Selection of a crystal from crystals that contain niobium for a set maximum zone-centre phonon frequency without LO shift

To identify which of 8 crystals that contain niobium had a maximum zone-centre phonon frequency without LO shift of 568 cm⁻¹ within 10 cm⁻¹, the candidates were calculated individually with PET-OMat-S in UPET 0.3.1.

The following table records the mean nearest-neighbour distance of the candidates, taken from calculations made earlier.

| candidate | structure | mean nearest-neighbour distance (Å) |
|---|---|---|
| Nb2FeCoS2 | Pm | 2.337 |
| Ta2NbN3 | P-6 | 2.089 |
| NbVSiN | R3m | 2.215 |
| Hf5NbN6 | P2/m | 2.239 |
| NbCo2Rh | P4/mmm | 2.635 |
| K2NbSbO6 | P4/mmm | 2.185 |
| TiNbSi2 | Pmmm | 2.602 |
| TaNb3P4 | C2 | 2.543 |

The choice of candidates was guided by earlier results for crystals that contain niobium, in which the maximum zone-centre phonon frequency without LO shift was mostly lower where the mean nearest-neighbour distance was larger. Hf5NbN6 was calculated first, and its maximum zone-centre phonon frequency without LO shift was found to be 528 cm⁻¹. Being too low, the result led to the choice of K2NbSbO6, a crystal with a smaller mean nearest-neighbour distance of 2.185 Å, which yielded 740 cm⁻¹. A linear estimate based on the last two results gave a mean nearest-neighbour distance of about 2.229 Å. The candidate NbVSiN, with 2.215 Å, was closest and resulted in 562 cm⁻¹. The crystal was therefore the one sought, and the search concluded.